Biaxial strain in the (001) plane required for a target density of RbBr (rock salt)

Target: a density of 3.33 g/cm³ for RbBr (rock salt), within 0.01 g/cm³, set by biaxial strain in the (001) plane. Runs use PBEsol in VASP. Calculations are available only at -1.6, -0.8, 0, +0.8 and +1.6 %.

First run: -1.6 %, with 3.52 g/cm³.

The current value is too high. It is known that stretching a crystal usually lowers its density, so the search moves to -0.8 % and obtains 3.47 g/cm³.

The last two runs, joined by a straight line, reach the target at about +1.44 %. The run at +1.6 %, the nearest setting, yields 3.33 g/cm³.

The target 3.33 g/cm³ is met within the tolerance, which ends the search after three runs.